To find the shear strain between [0001] and [11-20] at which LiIr (WC type) attains a mean nearest-neighbour distance of 2.6203 Å, within 0.0020 Å, we performed a series of PBE calculations with CP2K. Since runs are possible only at 0, +2.25, +4.5 and +6.75 %, the answer is restricted to these values.

Starting at +2.25 %, we obtain 2.6610 Å. Being too high, this result called for a second run to establish the direction of change. At 0 %, we obtain 2.6632 Å. As the last step went in the wrong direction, we turned to the other side and calculated at +6.75 %, which gives 2.6193 Å. The result is thus within the tolerance, and the search concluded after three runs in total. Interpolation between the existing runs indicates that exactly 2.6203 Å corresponds to a setting of about +6.64 %.

The runs described above are summarized in the following table in the sequence in which they were made.

```
strain (%)  mean nearest-neighbour distance (Å)
2.25                                     2.6610
0                                        2.6632
6.75                                     2.6193
```